# Searching crystals that contain phosphorus for a target band gap

This search goes through 8 crystals that contain phosphorus to find one with a band gap of 0.673 eV within 0.020 eV. Candidates are calculated one by one using WC+SOC in GPAW 26.7.0. We did not relax the structures with the same method. They had already been relaxed with PBEsol. The table below lists the mean atomic mass of each candidate, which is already known.

```
candidate  structure  mean atomic mass (u)
AlInAsP         Pmm2                 61.92
GaP             R-3m                 50.35
AlGaAsP          R3m                 50.65
GaInP2          P3m1                 61.62
Al2AsP          P3m1                 39.96
Ga3As2P         P3m1                 65.00
Nb2AsP          Imm2                 72.93
Ga2AsP          P3m1                 61.34
```

We can use a trend from earlier results here. For crystals that contain phosphorus, those with a higher mean atomic mass mostly have a smaller band gap.

The first candidate is AlGaAsP, and its band gap comes out as 1.089 eV. Since the result is too high, the next candidate should have a higher mean atomic mass. We take Ga2AsP (61.34 u) and get 0.748 eV. The last two results give a linear estimate of about 63.69 u for the mean atomic mass. Of the crystals still left, Ga3As2P is closest at 65.00 u. Its result is 0.671 eV. Its value is close enough to 0.673 eV, which makes it the crystal we wanted. The search took three runs.